# Tuning the transverse strain of Si4Ge (R3m) through the strain along [0001] under uniaxial stress

In this example we search for a value of the strain along [0001] under uniaxial stress. At that value, the transverse strain of Si4Ge (R3m) should be 0.42 %, give or take 0.04 %. We use PET-OMAD-S in UPET for every run. Keep in mind that only a few settings are available. They are -2, -1, +1 and +2 %.

The first run is at -1 %. It gives 0.20 %.

The current value is too low. Here the physics helps, since a crystal that is stretched in one direction usually shrinks across it. The next setting is therefore -2 %. It gives 0.41 %. The result is close enough to the target of 0.42 %. We can stop the search now.